Out of 11 crystals that contain chlorine we seek one whose density is 3.85 g/cm³ to within 0.10 g/cm³, computing the density for one candidate at a time with PBE+D3(BJ) in VASP. Known values of the mean atomic mass for the candidates are as follows.

```
candidate    structure  mean atomic mass (u)
CsRbInAgCl6      F-43m                  65.4
HfSnP2Cl2           Pm                  71.7
CdHgAsCl          P3m1                 105.8
MgCl2             R-3m                  31.7
ZnCl2            I-42d                  45.4
ZrHfBr6Cl2          P1                  82.0
Ca6P3Br2Cl        P31m                  44.1
TaSbCl            P3m1                 112.7
TaSbCl8             P2                  58.6
NaBiCl4           C2/m                  62.3
ZnCl2         P4_2/nmc                  45.4
```

The choice of candidates is guided by a trend seen in earlier results for crystals that contain chlorine: where the mean atomic mass is higher, the density is mostly higher as well.

Candidate 1 is ZnCl2 (P4_2/nmc), giving 3.13 g/cm³.

Because the last result falls short of the target, NaBiCl4 is taken next for its higher mean atomic mass of 62.3 u. Its result is 3.69 g/cm³.

A straight line through the last two results puts the target at a mean atomic mass of about 67.1 u. Of the remaining candidates, CsRbInAgCl6 comes nearest (65.4 u), and it gives 3.80 g/cm³.

This crystal is the one that was looked for, so the search ends here.